The target was a transverse speed of sound of 2.533 km/s, with a tolerance of 0.070 km/s, and the candidates were 13 crystals of space group Pm. Each run used PET-MAD-S 1.6 in UPET and covered a single candidate. Before the search, we gathered the mean nearest-neighbour distance of each candidate from earlier calculations:

| candidate | mean nearest-neighbour distance (Å) |
|---|---|
| Pt2WMo | 2.75 |
| Ga4In4Sb7As | 2.68 |
| Al7Ga2InSb6As4 | 2.57 |
| PdPt3Si2Ge2 | 2.45 |
| Zr5HfN4 | 2.28 |
| K6Au2Si5Ge3 | 2.77 |
| In2AsP | 2.58 |
| Al6As5P | 2.43 |
| GaIn3P4 | 2.46 |
| AlIn4SbAsP3 | 2.56 |
| Zr2Ta2Si3Ge | 2.61 |
| Si4GePbN8 | 1.78 |
| Ba4ClF7 | 2.62 |

For crystals of space group Pm, earlier results indicated that a larger mean nearest-neighbour distance mostly went with a lower transverse speed of sound. We used this to choose among the candidates. The first candidate was Al7Ga2InSb6As4, whose transverse speed of sound came out as 2.618 km/s. Since the last result was too high, a candidate with a larger mean nearest-neighbour distance was taken. For Zr2Ta2Si3Ge (2.61 Å), 2.931 km/s was obtained. Against expectation, Zr2Ta2Si3Ge took the result further from the target. This showed that more than mean nearest-neighbour distance was involved, and the search continued. Being too high, the result led to the choice of Pt2WMo, a crystal with a larger mean nearest-neighbour distance of 2.75 Å, which yielded 2.521 km/s. This crystal met the target within the tolerance, and the search ended after three runs.